Which of 16 films with (001) faces has an electron affinity of 2.70 eV, within 0.10 eV? Calculations in Quantum ESPRESSO 7.5 with HSE06 answer this, one candidate after another. The crystal structures had been relaxed beforehand with a different method, PBEsol. We already have the band gap of each candidate from earlier calculations. The values are as follows.

| candidate | crystal structure | film | band gap (eV) |
|---|---|---|---|
| KNaH2(001) | – | 11 Å, Na at the surface | 3.814 |
| RbKH2(001) | – | 11 Å, Rb at the surface | 3.199 |
| SrH2(001) | – | 14 Å, H at the surface | 3.844 |
| CaS(001) | rock salt | 8.5 Å | 3.573 |
| CsI3(001) | Pnma | 10.1 Å | 2.721 |
| NaSi2(001) | P4_132 | 6.4 Å | 0.589 |
| LuN(001) | rock salt | 14.1 Å | 1.084 |
| TiO2(001) | – | 7 Å, O at the surface | 2.954 |
| Li2Cu4S3(001) | – | 8 Å, Li at the surface | 1.588 |
| Cu4Ag2S3(001) | – | 8 Å, Ag at the surface | 1.580 |
| Cu2S(001) | – | 8 Å, Cu at the surface | 2.141 |
| Si(001) | diamond | 5.4 Å, H-capped | 2.757 |
| RbCl(001) | rock salt | 13.1 Å | 5.992 |
| Ba2Cl3F(001) | – | 9 Å, F at the surface | 5.978 |
| Ba2BrCl3(001) | – | 9 Å, Br at the surface | 6.196 |
| Ti3S2O4(001) | – | 7 Å, S at the surface | 2.029 |

Earlier results for films with (001) faces help here. In them, band gap and electron affinity mostly move in opposite directions. The choice of candidate follows from this. RbCl(001) is the first candidate. It gives an electron affinity of 0.94 eV. Since the result is too low, the next candidate has a smaller band gap. It is SrH2(001), whose band gap is 3.844 eV. The calculation gives 0.96 eV. The value is too low. We therefore choose a crystal with a smaller band gap. That crystal is Li2Cu4S3(001), with 1.588 eV. It gives 2.17 eV. A linear estimate from the last two results points to a band gap of about 0.600 eV. The closest remaining candidate is NaSi2(001), with 0.589 eV. Its result is 3.78 eV. A straight line through the last two results puts the target at a band gap of about 1.259 eV. Among the remaining candidates, LuN(001) comes nearest, at 1.084 eV. It gives 2.72 eV. This value is close enough to 2.70 eV. The search is complete after five runs.